**Matching a chosen electron affinity within a set of films with (111) faces**

We calculate the electron affinity of 12 films with (111) faces with PBEsol in GPAW 26.7.0, one candidate at a time, until one comes within 0.100 eV of 4.514 eV.

Earlier calculations give the band gap of all candidates, collected in the following table.

| candidate | crystal structure | film | band gap (eV) |
|---|---|---|---|
| Ag2O(111) | Pn-3m | 5.4 Å | 0.74 |
| Si(111) | diamond | 12.5 Å, H-capped | 0.86 |
| Rb2SnCl6(111) | Fm-3m | 11.7 Å | 2.66 |
| SrCl2(111) | fluorite | 12.0 Å | 5.25 |
| SnF2(111) | fluorite | 6.7 Å | 3.83 |
| Rb2PdCl6(111) | Fm-3m | 5.7 Å | 1.56 |
| Li2S(111) | antifluorite | 6.6 Å | 3.51 |
| Cs2GeCl6(111) | Fm-3m | 11.8 Å | 2.29 |
| Li2Se(111) | antifluorite | 17.2 Å | 3.02 |
| Mg2Si(111) | – | 15 Å, Mg at the surface | 0.38 |
| Ge4F(111) | – | 13 Å, H-capped, F at the surface | 0.20 |
| Mg2OsH6(111) | Fm-3m | 11.5 Å | 3.24 |

Among films with (111) faces, a larger band gap has mostly gone with a smaller electron affinity in earlier results, and the search uses this to choose candidates.

1. First up is Li2Se(111). The calculation gives an electron affinity of 1.496 eV.
2. We need to go up, so we try Ge4F(111), whose band gap of 0.20 eV is smaller. The calculation gives 6.880 eV.
3. The last two results, joined by a straight line, point to a band gap near 1.44 eV. Running Rb2PdCl6(111), whose band gap of 1.56 eV is the nearest among those left, gives 5.155 eV.
4. A linear estimate from the last two results points to a band gap of roughly 2.07 eV. We take Cs2GeCl6(111), at 2.29 eV the nearest one left, and obtain 4.250 eV.

Summary of the search: the results so far, together with the rule that steered it, place the wanted band gap between 1.56 eV and 2.29 eV. None of the candidates left untried falls within those bounds, so the search ends with no match. The closest value came from Cs2GeCl6(111), at 4.250 eV.